**A target maximum zone-centre phonon frequency without LO shift among crystals of two elements**

The aim is to find, among 11 crystals of two elements, one whose maximum zone-centre phonon frequency without LO shift comes to 340 cm⁻¹, within 20 cm⁻¹. I ran r2SCAN in VASP for one candidate at a time. I already had the mean atomic mass of each candidate. The list follows.

```json
[
  {"candidate": "AlP", "structure": "P4_2/mnm", "mean atomic mass (u)": 28.98},
  {"candidate": "SiGe3", "structure": "P3m1", "mean atomic mass (u)": 61.49},
  {"candidate": "TiO2", "structure": "fluorite", "mean atomic mass (u)": 26.62},
  {"candidate": "MgCd", "structure": "Fd-3m", "mean atomic mass (u)": 68.36},
  {"candidate": "IrMo", "structure": "Pmma", "mean atomic mass (u)": 144.09},
  {"candidate": "TiSe", "structure": "NiAs type", "mean atomic mass (u)": 63.42},
  {"candidate": "WSi2", "structure": "P4/mmm", "mean atomic mass (u)": 80.00},
  {"candidate": "CrB", "structure": "Cmcm", "mean atomic mass (u)": 31.40},
  {"candidate": "PtW", "structure": "P4/mmm", "mean atomic mass (u)": 189.46},
  {"candidate": "MgTl", "structure": "CsCl type", "mean atomic mass (u)": 114.34},
  {"candidate": "Si3Sb4", "structure": "P6_3/m", "mean atomic mass (u)": 81.61}
]
```

Among crystals of two elements, the earlier calculations mostly pair a higher mean atomic mass with a lower maximum zone-centre phonon frequency without LO shift. I applied this rule only to crystals of two elements when choosing the next candidate.

1. I started with SiGe3, whose maximum zone-centre phonon frequency without LO shift came out as 407 cm⁻¹.
2. The result was above the target, so the next run was WSi2, with its higher mean atomic mass of 80.00 u. It gave 484 cm⁻¹.
3. The result for WSi2 moved away from the target, against the rule of thumb, so the mean atomic mass is not all that counts here. I carried on with the search regardless. Since the result was too high, the next candidate needed a higher mean atomic mass. I chose MgTl, with 114.34 u, and got 150 cm⁻¹.
4. From a linear estimate through the last two results, the target lies near a mean atomic mass of 94.81 u. The closest remaining candidate is Si3Sb4, at 81.61 u. It gave 346 cm⁻¹.

That matches the target of 340 cm⁻¹ within the tolerance, which makes this crystal the one sought. The search took four runs.